**Picking one of the crystals of space group P4/mmm by its Young's modulus**

Among 12 crystals of space group P4/mmm, we looked for one with a Young's modulus of 22.02 GPa, within 5.00 GPa. The Young's modulus was calculated with PET-MAD-S 1.6+D3(BJ) in UPET, candidate by candidate. The mean nearest-neighbour distance of every candidate was already known from earlier calculations. Here they are.

```
candidate	mean nearest-neighbour distance (Å)
CsKF2	2.8458
SrCaSbI	3.1633
Li6SbAs	2.6825
YAlN2	2.2800
ScAl2F9	1.8424
NaAgCl2	2.7712
Al2InF9	1.8567
BaSrF4	2.5524
Rb2BaZnF6	2.3361
SrCa2SbN	2.6537
Cs2CdCl2F2	2.6286
Rb2MgZnF6	2.1917
```

For crystals of space group P4/mmm, earlier data linked mean nearest-neighbour distance and Young's modulus. A larger mean nearest-neighbour distance mostly came with a lower Young's modulus. That guided which candidate we tried. A first calculation on YAlN2 gave a Young's modulus of 342.18 GPa. That was too high. So a crystal with a larger mean nearest-neighbour distance came next: CsKF2, with 2.8458 Å. It gave 21.11 GPa. That was within the tolerance, so this crystal was the one sought. No more crystals were tried.